### Which of the crystals that contain rubidium reaches the wanted band gap

Among 9 crystals that contain rubidium, the one with a band gap of 2.034 eV, within 0.100 eV, was sought by calculating one candidate after another with PBE+D3(BJ) in SIESTA 5.4.2. Before these calculations, all structures were relaxed with PBEsol. The following table gives the known mean atomic mass of each candidate.

| candidate | structure | mean atomic mass (u) |
|---|---|---|
| Rb2SrSnIBr5 | Pmmm | 90 |
| CsRbPb2I6 | P4/mmm | 139 |
| Rb2GeSnIBr5 | Pmmm | 89 |
| RbGeCl3 | P2_1/m | 53 |
| Cs2RbInF6 | Fm-3m | 58 |
| CsRbPb2Br6 | P4/mmm | 111 |
| CsRbPb2Cl6 | P4/mmm | 85 |
| RbSeCF3 | P2_1/c | 39 |
| Rb2CaSnIBr5 | Pmmm | 86 |

The choice of candidates was guided by a trend seen earlier for crystals that contain rubidium: where the mean atomic mass is higher, the band gap is mostly smaller.

The first calculation, for Rb2SrSnIBr5, gives a band gap of 1.194 eV.

To raise the value, the search moves to a lower mean atomic mass and takes CsRbPb2Cl6 (85 u), which gives 1.972 eV.

The search closes with CsRbPb2Cl6, whose value of 1.972 eV meets the target of 2.034 eV, after two runs.